Identifying one of the crystals that contain tungsten with a specified formation energy

The task is to find which of 11 crystals that contain tungsten has a formation energy of -0.380 eV/atom, within 0.040 eV/atom. The formation energy is calculated for one candidate at a time with PBE+D3(BJ) in the unnamed code. The mean nearest-neighbour distance of each candidate is known from earlier calculations and is listed below.

```
candidate,mean nearest-neighbour distance (Å)
VWMo2TeO7 (Cm),2.058
W4Mo3SnS16 (P-6m2),2.420
NbVW2S8 (Pmm2),2.393
WSe3 (P4/nmm),2.349
WSeS (P-3m1),2.452
Ti2W2SeS7 (Pm),2.414
W4Te3Se5 (Pm),2.581
WMo2S6 (Cm),2.401
W3MoTe8 (Pm),2.742
WTeSe (R3m),2.603
WS2 (R3m),2.407
```

Among crystals that contain tungsten, a larger mean nearest-neighbour distance has in earlier results mostly gone with a higher formation energy, and the selection is made accordingly. The first calculation, for WTeSe, yielded -0.287 eV/atom. The result exceeds the target. The next candidate is therefore W4Te3Se5, whose mean nearest-neighbour distance is smaller at 2.581 Å. Its result was -0.359 eV/atom. W4Te3Se5 meets the target of -0.380 eV/atom, with -0.359 eV/atom. The search took two runs.